We look for the share of In replaced by Ga that gives AlIn3O6 (R3) a volume per atom of 11.50 Å³, within 0.10 Å³. Each run is a PBEsol calculation in the unnamed plane-wave code. Runs were possible at a fixed set of settings only. These were 0, 33.3, 66.7 and 100 %.

The search begins at 66.7 %, with a result of 10.13 Å³. This falls short of the target. A single run cannot show the trend, so we test 0 %. It gives 11.54 Å³. The value is within the tolerance. No further runs are needed. Between the runs, interpolation places the exact target of 11.50 Å³ at around 1.9 %.